To find which of 9 crystals that contain silver reaches a density of 9.8 g/cm³ within 0.2 g/cm³, we ran PBEsol calculations in Quantum ESPRESSO, one candidate at a time. We used the known mean atomic mass of the candidates, listed here.

| candidate | mean atomic mass (u) |
|---|---|
| Y2MgNiAg (Cmmm) | 74 |
| RbAgS (P4/nmm) | 75 |
| ZrAg (P4/nmm) | 100 |
| Ag3As (Cu3Au type) | 100 |
| Al2CuAg (P2/m) | 56 |
| InNi3AgBi (P3m1) | 101 |
| NaAgHgO2 (I4mm) | 73 |
| MgScAg2 (Heusler) | 71 |
| LiTa2AgO6 (R-3) | 57 |

For crystals that contain silver, earlier results indicated that the density is mostly higher where the mean atomic mass is higher. The choice was guided by this.

The search began with InNi3AgBi. Its density was 11.0 g/cm³. Too high. The next candidate, Ag3As, had a lower mean atomic mass of 100 u and came out at 9.7 g/cm³. So this was the crystal in question, found after two runs.